## Controlling the mean nearest-neighbour distance of Ir (fcc) through the share of Ir replaced by Ni

The aim was to find the share of Ir replaced by Ni at which the mean nearest-neighbour distance of Ir (fcc) reached 2.6448 Å within 0.0200 Å. This was determined from MACE-MPA-0 calculations in MACE. The grid of settings comprised 0, 25, 50 and 100 % only.

The initial setting was 100 %, giving 2.4899 Å.

A value that was too low came from the first run, which used an extreme setting. The remaining settings all lay on one side, so 50 % was taken next, with a result of 2.6058 Å.

A linear estimate from the last two runs placed the target near 33 %, so the next run was made at 25 %, the closest available setting. It gave 2.6922 Å.

No setting met the tolerance. The target of 2.6448 Å lay between the results for 25 % and 50 %, which are neighbouring settings, but neither result was close enough. The closer one was 50 %, with 2.6058 Å. Linear interpolation between the two results placed the target at about 39 %.